The search looks for the biaxial strain in the (001) plane that brings the density of YSc5N6 (Pmmm) to 4.761 g/cm³ within 0.010 g/cm³, using MACE-MPA-0 calculations in MACE. Each run must use one of the following settings: -3, -2, -1 and 0 %.

The search starts at 0 % with a result of 4.543 g/cm³. With the value too low, the search moves toward -1 % because stretching a crystal usually lowers its density. That run gives 4.617 g/cm³. The linear estimate from the last two runs is about -2.9 %. The next run uses the nearest available setting, -3 %, and gives 4.766 g/cm³. That is close enough to 4.761 g/cm³, and no further runs are made.